Here the goal is a substitution energy of 1.39 eV, to within 0.10 eV, and the candidates are 10 bismuth-doped crystals that contain germanium. Using PBE in VASP, we calculate them one at a time.

The table below collects the change in volume per atom of each candidate, taken from earlier calculations.

| candidate | crystal structure | defect | change in volume (%) |
|---|---|---|---|
| W3Si5Ge | Fmm2 | Bi-doped, cell of 27 atoms | 4.049 |
| SiGe | P3m1 | Bi-doped, cell of 32 atoms | 2.735 |
| ZrSi2Ge3N8 | Imm2 | Bi-doped, cell of 28 atoms | 5.192 |
| Si3GePb3C5 | P3m1 | Bi-doped, cell of 36 atoms | 0.561 |
| ZrHfGe2O8 | I-4 | Bi-doped, cell of 24 atoms | 5.742 |
| Si2GeC | Cm | Bi-doped, cell of 32 atoms | 1.325 |
| Si5GeC4 | Cm | Bi-doped, cell of 30 atoms | 4.489 |
| BeGeAs2 | R3m | Bi-doped, cell of 28 atoms | 2.915 |
| Mg2TiGeO6 | R3 | Bi-doped, cell of 40 atoms | 3.923 |
| WMo3Si4Ge4 | P4mm | Bi-doped, cell of 24 atoms | 4.237 |

The choice is guided by a pattern seen earlier in bismuth-doped crystals that contain germanium. Those whose change in volume per atom is larger mostly have a higher substitution energy.

Bi-doped W3Si5Ge goes first, and its substitution energy comes out at 4.23 eV. The result is above the target, so we turn to a crystal with a smaller change in volume per atom, namely Bi-doped Si2GeC (1.325 %), which gives 1.89 eV. On a straight line through the last two results, the target falls at a change in volume per atom of about 0.743 %. So we try Bi-doped Si3GePb3C5, the closest one left at 0.561 %, and get 0.73 eV. So the search closes without a find. To reach the target of 1.39 eV, the guiding rule and the numbers gathered so far call for a change in volume per atom between 0.561 % and 1.325 %. None of the candidates left to try sits there, and the nearest value we saw was 1.89 eV, for Bi-doped Si2GeC.